Our aim was to locate the share of N replaced by C at which Mn3CuN (Pm-3m) has a density of 7.39 g/cm³, allowing a deviation of 0.02 g/cm³, and we did this through a series of PBEsol calculations in Quantum ESPRESSO. The set of settings we were able to run comprises 0, 33.3, 66.7 and 100 % and nothing else.

Our starting point was 0 %, where the calculation gave 7.80 g/cm³.

After the first run, made at an extreme of the range, came out too high, the direction of the search was fixed, and the following run at 66.7 % produced 7.50 g/cm³.

Following a straight line through the previous two results, we expected to meet the target at about 91 %. The closest available setting, 100 %, gave 7.38 g/cm³.

Since this is within the tolerance, the search was complete.

For reference, every run mentioned above is collected in the following table in the order it was carried out.

```
share replaced (%),density (g/cm³)
0,7.80
66.7,7.50
100,7.38
```